Among 14 films with (010) faces, we look for an ionisation energy of 6.123 eV, within 0.100 eV. Calculations with PBEsol in GPAW test the candidates one after another.

Earlier calculations give the mean nearest-neighbour distance of each candidate. The table lists them.

| candidate | crystal structure | film | mean nearest-neighbour distance (Å) |
|---|---|---|---|
| TiO2(010) | Pbca | 4.6 Å | 1.8275 |
| In6SbAs5(010) | Cm | 13.1 Å | 2.6362 |
| SnPb2TeSe2(010) | Imm2 | 12.4 Å | 2.8814 |
| VNiTe4(010) | P2_1/m | 7.2 Å | 2.4898 |
| InCuSeS(010) | Cc | 8.0 Å | 2.3287 |
| ZrHfO4(010) | P2_1/m | 3.6 Å | 1.9814 |
| V2O5(010) | Pmmn | 5.8 Å | 1.6942 |
| PbTe(010) | NiAs type | 7.7 Å | 3.0570 |
| Al6As5P(010) | Cm | 12.0 Å | 2.4134 |
| Li3AuS2(010) | Ibam | 16.9 Å | 2.3907 |
| Rb2S(010) | Pnma | 5.0 Å | 3.1235 |
| Ge3TeSeS(010) | Cm | 4.0 Å | 2.5313 |
| Al2InP3(010) | Imm2 | 5.9 Å | 2.3794 |
| Cd5Te4Se(010) | R3m | 4.5 Å | 2.6827 |

A rule from earlier results applies to films with (010) faces. Those with a larger mean nearest-neighbour distance mostly have a lower ionisation energy. So the mean nearest-neighbour distance guides the choice. For VNiTe4(010), the first candidate, the calculation gives 4.679 eV. Too low. We move to a smaller mean nearest-neighbour distance and pick ZrHfO4(010) (1.9814 Å). The result is 6.133 eV. This is within the tolerance. It is the crystal we were looking for.